The question here is which biaxial strain in its plane brings the minimum direct gap of GaInSe2 (single layer) to 1.547 eV, within 0.008 eV. I ran optB86b-vdW in VASP 6.6.1 to find it. The available runs cover -0.75, 0, +0.75 and +1.5 % and nothing in between.

Starting at 0 %, I obtain 1.563 eV. The result lies above the target. I do not yet know which way to go, so I try -0.75 %, which gives 1.578 eV. Drawing a straight line through the last two results puts the target at about +0.80 %. At +0.75 %, the nearest setting I can use, the result is 1.521 eV. No available setting hits the target of 1.547 eV within the tolerance. It lies between the results of 0 % and +0.75 %, which are next to each other. Of these two, 0 % comes closest, giving 1.563 eV. By a straight line between them, the target would be reached at about +0.29 %.